Screening of films with (11-20) faces for a chosen ionisation energy

Which of 14 films with (11-20) faces comes to an ionisation energy of 6.1 eV, within 0.1 eV? Calculations with HSE06@PBE in GPAW 26.7.0, made one candidate at a time, answer this. Before these calculations, I relaxed the crystal structures with LDA.

I list below the band gap of the candidates, as known from earlier calculations.

```
candidate       crystal structure   film  band gap (eV)
MgZn3O4(11-20)               P3m1  4.8 Å            3.7
Ga3AsP2(11-20)               P3m1  7.7 Å            1.7
LiAsO3(11-20)                 R-3  9.6 Å            4.8
Al2CO(11-20)                P-6m2  6.9 Å            3.4
MgCdTe2(11-20)               P3m1  6.8 Å            3.0
GaBP2(11-20)                  R3m  7.0 Å            1.4
MgSiO3(11-20)                 R-3  4.7 Å            5.7
ZnCdSe2(11-20)               P3m1  6.1 Å            2.9
LiGaO2(11-20)                R-3m  4.3 Å            3.7
Li3Sb(11-20)             P6_3/mmc  9.1 Å            1.2
MgZnSe2(11-20)                R3m  6.1 Å            3.3
MgCdS2(11-20)                P3m1  8.1 Å            3.6
Ga2AsP(11-20)                 R3m  7.8 Å            1.7
GaInN2(11-20)                P3m1  6.6 Å            1.9
```

For films with (11-20) faces, earlier results indicate that the ionisation energy is mostly higher where the band gap is larger. I chose the candidates accordingly.

I began with LiGaO2(11-20), which gave 6.8 eV. As the result was above the target, the next candidate needed a smaller band gap. MgCdTe2(11-20), with 3.0 eV, gave 6.0 eV. That places the crystal within the tolerance, and the search among the candidates ended there.